At what biaxial strain in the (010) plane does the density of Mg6ZnCdO8 (P2/m) come to 4.704 g/cm³, within a tolerance of 0.005 g/cm³? Calculations with PBEsol in Quantum ESPRESSO are used to find out. Calculations for this entry are available only at 0, +0.5, +1 and +1.5 %.

Starting at 0 %, the calculation gives 4.738 g/cm³.

So far the result is too high. It is known that stretching a crystal usually lowers its density, so +0.5 % is the natural next step, and it gives 4.704 g/cm³. With this the result falls inside the tolerance, so no further runs are needed.